At which strain along [11-20] under uniaxial stress does the volume per atom of GaInO3 (R3c) reach 11.00 Å³, within 0.01 Å³? Calculations with PBEsol in the unnamed plane-wave code answer this. The possible settings are -0.8, 0, +0.8 and +1.6 %. Values between them were not calculated.

At 0 %, the first result is 11.03 Å³.

The result so far was too high. Since stretching a crystal usually gives it more volume, the next run used -0.8 %. It gave 11.00 Å³.

The value is within the tolerance of the target, so the search stopped.